Which strain along [110] under uniaxial stress sets the density of Sc6InSnC2 (Fm-3m) to a given value

Question: at what strain along [110] under uniaxial stress does the density of Sc6InSnC2 (Fm-3m) reach 4.66 g/cm³, within 0.01 g/cm³? I answered this with PBE calculations in GPAW 26.7.0. There are no runs outside -2, -1, 0, +1 and +2 %, so intermediate settings cannot be checked.

At −1 % the result is 4.72 g/cm³.

The value so far is too high. Since stretching a crystal usually lowers its density, the next setting to try is +1 %, which gives 4.66 g/cm³. This meets the target within the tolerance. Total: two runs.